Ge2CO2 (I-4m2): vary number of layers until the band gap is 1.484 eV (tolerance 0.010 eV). Calculated with PBE+D3(BJ) using VASP 6.6.1. Runs are available only at 1, 2, 3 and 5 layers.

The first calculation, at 2 layers, gives 1.579 eV.

To see which way to go from a value that is too high, run at 1 layer. It gives 1.711 eV.

The last step went the wrong way, so the next run is at 3 layers. It gives 1.526 eV.

Continue further, to 5 layers: 1.480 eV.

This is within the tolerance around the target of 1.484 eV, so the search ends here after four runs.